# Search over strain along [111] under uniaxial stress for a target volume per atom in Mo3Sb7 (Im-3m)

We search for the strain along [111] under uniaxial stress at which the volume per atom of Mo3Sb7 (Im-3m) reaches 21.868 Å³ within 0.008 Å³, computing each run with PBEsol in VASP 6.6.1. The setup permits runs at 0, +0.5, +1 and +1.5 %. No intermediate or further settings enter the calculation.

The first run, at 0 %, gives 21.707 Å³. The current value is too low. Since stretching a crystal usually gives it more volume, the search moves to +1 %, which gives 21.812 Å³. A straight line through the two latest runs points to about +1.53 %. The closest available setting, +1.5 %, returns 21.867 Å³. With this result inside the tolerance around the target of 21.868 Å³, the search concludes after three runs.